For Li2MnN2 (P-3m1), which strain along [1-100] under uniaxial stress brings the uniaxial stress to 2.2 GPa? We accept a result within 0.5 GPa. Calculations are done with r2SCAN, using the unnamed plane-wave code. The available settings are -1.5, -0.75, +0.75 and +1.5 %. No other values can be run.

The first run is at -0.75 %. It gives -2.5 GPa. We try +0.75 % next, because the value is too low and more stretching needs more tensile stress. The run gives 2.4 GPa. That is close enough to 2.2 GPa. We stop here. Between the runs, an interpolation puts exactly 2.2 GPa at about +0.689 %.